**Identification of a crystal of prescribed band gap among crystals of two elements**

Among 15 crystals of two elements, the one with a band gap of 0.99 eV, within 0.09 eV, was sought. The band gap was calculated for one candidate at a time with LAK in VASP. Prior to these calculations, the structures were relaxed with rev-vdW-DF2.

The following table gives the known mean atomic mass of every candidate.

```json
[
  {"candidate": "PbSe (CsCl type)", "mean atomic mass (u)": 143.1},
  {"candidate": "SiC (zinc blende)", "mean atomic mass (u)": 20.0},
  {"candidate": "CoTe2 (Pa-3)", "mean atomic mass (u)": 104.7},
  {"candidate": "NiTe2 (CdI2 type)", "mean atomic mass (u)": 104.6},
  {"candidate": "SnSe (Pnma)", "mean atomic mass (u)": 98.8},
  {"candidate": "TiTe2 (CdI2 type)", "mean atomic mass (u)": 101.0},
  {"candidate": "GaN (P6_3/mmc)", "mean atomic mass (u)": 41.9},
  {"candidate": "NiBr2 (CdI2 type)", "mean atomic mass (u)": 72.8},
  {"candidate": "MnBr2 (CdI2 type)", "mean atomic mass (u)": 71.6},
  {"candidate": "WS3 (P-42_1m)", "mean atomic mass (u)": 70.0},
  {"candidate": "ZrSe2 (CdI2 type)", "mean atomic mass (u)": 83.1},
  {"candidate": "PtTe2 (CdI2 type)", "mean atomic mass (u)": 150.1},
  {"candidate": "FeTe2 (CdI2 type)", "mean atomic mass (u)": 103.7},
  {"candidate": "CoTe2 (CdI2 type)", "mean atomic mass (u)": 104.7},
  {"candidate": "GeS (R3m)", "mean atomic mass (u)": 52.3}
]
```

In the search, use was made of the tendency, seen in earlier results for crystals of two elements, of a higher mean atomic mass to go mostly with a smaller band gap.

For CoTe2 (Pa-3), the first candidate, the calculation gave 0.00 eV. This result is too low, so a candidate with a lower mean atomic mass was taken next: WS3, with a mean atomic mass of 70.0 u. It gave 0.98 eV. This crystal is thus the one that was looked for, and no further candidates were calculated.